**Selecting among films that contain zirconium by electron affinity**

We look for a crystal with an electron affinity of 6.22 eV, within 0.20 eV, among 12 films that contain zirconium. Candidates are calculated one at a time with PBE, using the unnamed code.

From earlier calculations, the band gap is already known for each candidate. The values are as follows.

```
candidate	crystal structure	film	band gap (eV)
Sr2ZrHfO6(100)	I4/m	8.7 Å	3.603
ZrCdSeC(11-20)	P3m1	4.0 Å	1.177
ZrO2(010)	P2_1/c	10.5 Å	1.989
ZrTi3O8(010)	Cmmm	10.0 Å	1.546
Zr2SO3(010)	–	10 Å, S at the surface	2.249
ZrSO(100)	P4/nmm	19.9 Å	1.090
BaZrO3(100)	I4/mcm	9.0 Å	3.599
SrZrTiPbO6(100)	I-4	5.7 Å	3.247
Sr2ZrTiO6(100)	I4/m	5.7 Å	3.567
Sr2ZrSnO6(100)	P4/mbm	8.7 Å	2.223
ZrTiN2O(010)	Cc	8.1 Å	1.768
ZrGeO4(010)	Cmmm	10.1 Å	0.718
```

For films that contain zirconium, earlier results indicate that the electron affinity is mostly smaller where the band gap is larger. The choice of candidates follows this trend.

1. Starting with Sr2ZrSnO6(100), the calculated electron affinity is 3.70 eV.
2. The result is below the target. We therefore move to a crystal with a smaller band gap, namely ZrGeO4(010) (0.718 eV), which gives 6.22 eV.

That value is close enough to 6.22 eV, so this crystal is the one sought, found after two runs.